# A search through crystals that contain scandium for a wanted Debye temperature

This part of the report searches 12 crystals that contain scandium for one with a Debye temperature of 313 K, within 10 K, and the Debye temperature of each candidate is calculated in turn with MACE-MPA-0 in MACE. The following table gives the mean atomic mass of each candidate, which was known before the search.

```json
[
  {"candidate": "LaScO3 (P2_1/m)", "mean atomic mass (u)": 46.4},
  {"candidate": "Sc2AgAu (Heusler)", "mean atomic mass (u)": 98.7},
  {"candidate": "MgSc4CdO8 (F-43m)", "mean atomic mass (u)": 31.8},
  {"candidate": "Sc3InB (Pm-3m)", "mean atomic mass (u)": 52.1},
  {"candidate": "Y2ScGaO6 (R3)", "mean atomic mass (u)": 38.8},
  {"candidate": "YSc2In2N5 (Imm2)", "mean atomic mass (u)": 47.8},
  {"candidate": "Sc2TeO2 (I4/mmm)", "mean atomic mass (u)": 49.9},
  {"candidate": "ScFePd (Imma)", "mean atomic mass (u)": 69.1},
  {"candidate": "Y2ScAlN4 (R3m)", "mean atomic mass (u)": 38.2},
  {"candidate": "ScGaO3 (C2/m)", "mean atomic mass (u)": 32.5},
  {"candidate": "ScAl2InO6 (R32)", "mean atomic mass (u)": 31.0},
  {"candidate": "ScAlB2N4 (P1)", "mean atomic mass (u)": 18.7}
]
```

Among crystals that contain scandium, previous results suggest that when the mean atomic mass is higher, the Debye temperature is mostly lower, so this relation was used to select candidates.

The search begins with Y2ScGaO6, for which the calculation gives 502 K. This is too high, so the next candidate should have a higher mean atomic mass: ScFePd, with a mean atomic mass of 69.1 u, which gives 312 K. Since this result lies within the tolerance, this crystal is the one being looked for, and the search was complete after two runs.